We want the biaxial strain in the (010) plane at which ZnAl6SiN8 (Pm) has a volume per atom of 10.436 Å³, within 0.020 Å³. The calculations for this are done with PBE in the unnamed plane-wave code. We can only run the calculations at the following settings: -1.5, -0.75, 0, +0.75 and +1.5 %. Values in between are not available.

For a start, we try 0 %, which gives 10.646 Å³.
So far the value is too high. Here some physics helps: stretching a crystal usually gives it more volume. Following that, we try -1.5 % and get 10.436 Å³.
We have hit the target of 10.436 Å³ closely enough, so no more runs are needed. In total the search took two runs.